This search addresses the biaxial strain in the (0001) plane at which Ga4In3P7 (R3m) attains a volume per atom of 21.8 Å³ (tolerance 0.1 Å³), using VASP at the PBEsol level. The accessible settings were limited to -4.5, -3, -1.5 and 0 %, and no intermediate values were considered.

A value of 22.3 Å³ results from the initial calculation at 0 %.

−3 % was tried next, because the value so far was too high and stretching a crystal usually gives it more volume. It gave 21.3 Å³.

The target is estimated at roughly −1.5 % by a straight line through the last two points. The calculation is performed at the nearest available setting, −1.5 %, giving 21.8 Å³.

The tolerance is therefore satisfied, and the search was completed after three runs.